Calculations with HSE06@PBE in GPAW are used to find the biaxial strain in its plane at which the electron affinity of SnBiSbTe4 (single layer) comes to 4.219 eV, allowing a deviation of 0.020 eV. Structural relaxation preceded these calculations and was carried out with PBEsol. Calculations can be performed only at the following settings: -1, 0, +1 and +2 %.

At 0 %, the starting point, the result is 4.063 eV.

Being too low, this value calls for a second run, since the direction of change cannot be inferred from one result. At -1 % the value is 3.894 eV.

A linear estimate from the last two results places the target near +0.9 %. The run is therefore made at +1 %, the closest setting available, and yields 4.224 eV.

The result is thus close enough to the target, and the search is complete after three runs.